### Finding the strain along [1-100] under uniaxial stress that gives BN (P6_3/mmc) a target band gap

At which strain along [1-100] under uniaxial stress does the band gap of BN (P6_3/mmc) come to 3.67 eV, within 0.01 eV? Calculations with LDA in SIESTA answer this. At present, the runs are limited to 0, +1.2, +2.4 and +3.6 %.

Starting at +2.4 % gives a value of 3.76 eV. The value is above the target. With only one run, the direction is not yet known, so +3.6 % is tried next and gives 3.66 eV. The run at +3.6 % meets the target with 3.66 eV. In total, two runs were needed. By interpolation, the setting for exactly 3.67 eV is about +3.48 %.